Problem: which of 12 crystals of space group Pmmn has a bulk modulus of 200.46 GPa, within 6.00 GPa? The bulk modulus is calculated with PET-OMat-S in UPET, one candidate at a time.

Given data: the mean nearest-neighbour distance of every candidate, taken from earlier calculations.

| candidate | mean nearest-neighbour distance (Å) |
|---|---|
| ScZrN2 | 2.270 |
| HfVNi4 | 2.491 |
| InAs | 2.896 |
| WMoSi4 | 2.606 |
| VNi3 | 2.480 |
| NiCu2Sn | 2.607 |
| ScInN2 | 2.264 |
| TiTaSiGe | 2.578 |
| Ni3Ru | 2.530 |
| VNi4Mo | 2.527 |
| TiNbSiGe | 2.588 |
| Cu3Pb | 2.583 |

Guide for the choice: in earlier results for crystals of space group Pmmn, the bulk modulus is mostly lower where the mean nearest-neighbour distance is larger.

Starting with ScZrN2, the result is 214.88 GPa.

Too high. Next is VNi3, chosen for its larger mean nearest-neighbour distance of 2.480 Å, and it gives 203.98 GPa.

Since this result meets the target within the tolerance, this crystal is the answer.